It is to be determined which of 12 crystals of three elements reaches a density of 12.78 g/cm³, with a tolerance of 0.20 g/cm³. The calculations are run one candidate at a time in UPET, with PET-OMat-S.

The table below gives the known mean atomic mass of every candidate.

```
candidate	structure	mean atomic mass (u)
V6As5P	P-62m	59.27
TaMo3N4	P-3m1	65.60
Ga3SbP2	Imm2	65.48
RbLaSe2	R-3m	95.58
Zn3Al5Au4	P-42m	93.24
V4CN3	Pm-3m	32.23
ZnGeN2	R-3m	41.51
Zr6NiTe2	P-62m	95.69
CoWGe	P-62m	105.13
ScBiO3	R-3c	60.39
NiAuS2	R-3m	79.95
YAl5N6	C2/m	25.65
```

Earlier results for crystals of three elements show that those with a higher mean atomic mass mostly have a higher density. This was used to guide the choice of candidates.

First, ZnGeN2 is tried, giving 7.00 g/cm³.

Since the value is too low, a higher mean atomic mass is looked for. CoWGe (105.13 u) is chosen and gives 12.91 g/cm³.

This crystal is therefore the one that was sought, and the search ends after two runs.